### A screen of crystals of four elements for a chosen effective electron mass

This search asks which of 11 crystals of four elements reaches an effective electron mass of 0.51 mₑ, within 0.01 mₑ. The effective electron mass is computed for a single candidate at each step, with PBE in VASP. Earlier work has given us the band gap for all candidates, shown in the following table.

| candidate | structure | band gap (eV) |
|---|---|---|
| SrAl2SnO6 | Imm2 | 1.289 |
| Ca4Al6SO12 | I-43m | 3.727 |
| ScTaSn2O6 | P4/mmm | 1.607 |
| Sr7CaHf8O24 | Pm-3m | 3.731 |
| MgH2SeO5 | C2/c | 3.418 |
| KAgGeF6 | F-43m | 2.221 |
| MgScGaO4 | R3m | 3.103 |
| SrHfAl2O6 | Imm2 | 4.032 |
| Mg2ZnCdO4 | I4/mmm | 0.534 |
| LaHf2CuO6 | P4/mmm | 0.802 |
| K3NaLi4S4 | P-43m | 2.733 |

Earlier results for crystals of four elements show that those with a larger band gap mostly have a larger effective electron mass. We use this to guide the choice. First up is SrAl2SnO6. Its effective electron mass is 0.29 mₑ. With the result below the target, the next choice is KAgGeF6, which has a larger band gap of 2.221 eV. Its result is 0.51 mₑ. This crystal is the one we were looking for, and the search stops here.